Target band gap within a set of crystals of space group I-4

Which of 12 crystals of space group I-4 has a band gap of 2.83 eV, within 0.10 eV? We calculate the band gap for one candidate at a time, with LDA in GPAW 26.7.0. Relaxation of the structures was done earlier, with r2SCAN. For guidance, the table gives the mean atomic mass of every candidate, already known.

| candidate | mean atomic mass (u) |
|---|---|
| ZnCuAgSiS4 | 49.14 |
| GaInHgSe4 | 100.15 |
| YScNb2O8 | 37.31 |
| TiZnCuAgS4 | 51.61 |
| ZnCuAgSnS4 | 60.47 |
| Si5GeN8 | 23.22 |
| InAgAuBSe4 | 93.29 |
| BeTeO4 | 33.43 |
| MgCu4S5 | 43.88 |
| InTlCu2Se4 | 95.27 |
| ZrGe5Pb4 | 128.32 |
| ZnCuAgGeS4 | 54.71 |

For crystals of space group I-4, earlier results link a higher mean atomic mass mostly to a smaller band gap. The next candidate is chosen accordingly.

ZnCuAgSiS4 comes first and gives 0.99 eV. Since the value is too low, we pick Si5GeN8, whose mean atomic mass is lower at 23.22 u. The result is 3.58 eV. A linear estimate from the last two results places the target near a mean atomic mass of 30.73 u. The closest remaining candidate is BeTeO4, at 33.43 u, which gives 2.89 eV. This crystal fits the target within tolerance, so the search stops here.